## Selecting from crystals of space group R-3m by mean nearest-neighbour distance

We search 12 crystals of space group R-3m for a mean nearest-neighbour distance of 2.07 Å within 0.04 Å, calculating each candidate separately with revPBE in SIESTA.

Below, we list the mean atomic mass that is already known for each candidate.

| candidate | mean atomic mass (u) |
|---|---|
| Zr2Nb2MoC5 | 52 |
| KLaTe2 | 108 |
| NaBiS2 | 74 |
| CsCuF2 | 59 |
| Ca2N | 31 |
| CsAuF2 | 92 |
| GaAlN2 | 31 |
| Zr3SiO8 | 36 |
| SrAg4Bi2 | 134 |
| CdPbS2 | 96 |
| CsKF2 | 53 |
| ZrTaGe2 | 104 |

This trend holds for crystals of space group R-3m in earlier results: as the mean atomic mass gets higher, the mean nearest-neighbour distance mostly gets larger. It guides which candidate comes next.

1. The first candidate is CsKF2, with a mean nearest-neighbour distance of 2.87 Å.
2. That is too high, so the next candidate has a lower mean atomic mass: GaAlN2, at 31 u. It gives 2.09 Å.

The result falls within the tolerance of the target, so this crystal is the one sought, found after two runs.